Among 10 crystals of four elements, which one reaches an effective electron mass of 0.126 mₑ within 0.030 mₑ? The effective electron mass is calculated for a single candidate at a time, using vdW-DF-cx in SIESTA. The geometries were not relaxed in this step, but earlier with PBEsol.

Before starting, we gather the minimum direct gaps of the candidates from earlier calculations, as shown in the table below.

```
candidate             minimum direct gap (eV)
Ba4Zr3SnO12 (P4/mmm)                    2.929
MgTaNbO6 (P-42_1m)                      2.378
Li2NbBiO6 (R-3)                         1.612
Cs2GePbI6 (Fm-3m)                       0.722
Ba2SrSn3O9 (P4/mmm)                     1.328
KLaHf2O6 (Amm2)                         3.724
CdPbSeS (R3m)                           0.986
LiNbZnO4 (P4_122)                       3.027
NaAgH2O2 (Pma2)                         1.392
Mg2SiSnN4 (I-4)                         2.591
```

Previous results for crystals of four elements point to a simple trend, in which those with a larger minimum direct gap mostly also have a larger effective electron mass. The choice of candidates follows this trend. Starting with Li2NbBiO6, we get 0.746 mₑ. Too high, so we move to a smaller minimum direct gap and try Cs2GePbI6 (0.722 eV). Its result is 0.109 mₑ. Its value matches the target of 0.126 mₑ within the tolerance, so this is the crystal the search was meant to find.